Question: at which shear strain between [001] and [010] does the mean nearest-neighbour distance of Ni3Sn4 (C2/m) reach 2.5511 Å, within 0.0010 Å? Calculations with PET-OMAD-S in UPET 0.3.1 are used to answer it. The settings at which a run can be performed are 0, +1.5, +3 and +4.5 %, and no intermediate values are available.

At 0 %, the first calculation yields 2.5654 Å. The first run used the outermost setting and gave a value that is too high. Only settings on one side remain, so the next run uses +1.5 %. It gives 2.5585 Å. A straight line through the last two runs reaches the target at about +3.1 %. The nearest available setting is +3 %, which gives 2.5518 Å. The result matches 2.5511 Å within the tolerance. The search ends here.